At what pressure does the minimum direct gap of AlP (zinc blende) reach 4.203 eV, to within 0.030 eV? We answer this with calculations using G0W0@PBE in ABINIT. Before these calculations, all structures were relaxed using PBEsol. Calculations are possible at 0, 1.5, 3 and 6 GPa, but not at any setting in between.

The first calculation is made at 6 GPa and gives 4.559 eV. At the extreme setting the value is too high. With no setting further out to try, the search has to continue on the opposite side, and 1.5 GPa is the next candidate. Its result is 4.259 eV. A linear estimate from the last two runs puts the target at about 0.7 GPa. The nearest setting we can use is 0 GPa, giving 4.117 eV. No available setting meets the target. The results for the neighbouring settings 0 GPa and 1.5 GPa bracket 4.203 eV, yet both lie outside the tolerance. The best we can do is 1.5 GPa, which gives 4.259 eV, and linear interpolation puts the target at roughly 0.9 GPa.